Calculations at the EAM level in LAMMPS were used to locate the pressure at which AlNi3 (Cu3Au type) attains a lattice parameter a of 3.5315 Å, to within 0.0050 Å. Runs can be carried out only at 0, 4, 8, 12 and 16 GPa, with no intermediate settings.

The search starts at 8 GPa with a result of 3.4848 Å. With the current value too low, the choice of the next setting follows from the fact that pressure usually shortens the lattice parameters. Accordingly, 4 GPa is calculated next and yields 3.5088 Å. A straight line through the last two runs reaches the target at about 0.2 GPa. The nearest available setting is 0 GPa, which gives 3.5332 Å. This value is within the tolerance, so the search ends after three runs.